Search over pressure for a wanted volume per atom of Si2GeO6 (C222)

At which pressure does the volume per atom of Si2GeO6 (C222) come to 13.9 Å³, within 0.1 Å³? Calculations with PBEsol, run in GPAW, are used to settle this. No runs can be made between the listed settings, which are 0, 2.5, 5, 7.5 and 10 GPa.

At 0 GPa, the starting point, the result is 14.9 Å³. The value obtained so far is too high. Because pressure lowers the volume per atom, the search moves to 5 GPa, which gives 14.2 Å³.

The linear estimate from the last two runs is about 7.1 GPa. Taking the nearest available setting, 7.5 GPa, the calculation gives 13.9 Å³. With this, the target of 13.9 Å³ is met within the tolerance, and no further runs are needed.

Each run mentioned above appears in the table below, listed in the order of execution.

| pressure (GPa) | volume per atom (Å³) |
|---|---|
| 0 | 14.9 |
| 5 | 14.2 |
| 7.5 | 13.9 |